### Which strain along [1-100] under uniaxial stress gives Mn2SeS (P-6m2) the wanted maximum atomic spin moment

The question was at which strain along [1-100] under uniaxial stress the maximum atomic spin moment of Mn2SeS (P-6m2) reached 3.38 μB, within 0.01 μB. We answered it with PBEsol calculations in GPAW. Runs were possible only at -2, -1, 0, +1 and +2 %.

First we tried +2 %. That gave 3.53 μB. The first run had used the setting at one end of the range. Its result was too high. Only settings on one side were left. The next was +1 %. It gave 3.50 μB. Fitting a straight line to the last two points gave about -3.0 %. At -2 %, the nearest available setting, the value was 3.36 μB. One result at -2 % was on one side and one at +1 % on the other. We ran at 0 %, between them, and got 3.45 μB. The target lay between the results at -2 % and 0 %. So we tried -1 %, between them. It gave 3.41 μB. We stopped here. The neighbours -2 % and -1 % gave results on either side of the target of 3.38 μB, but both fell outside the tolerance. The closer was -2 %, at 3.36 μB. Interpolating linearly between them gave roughly -1.6 %.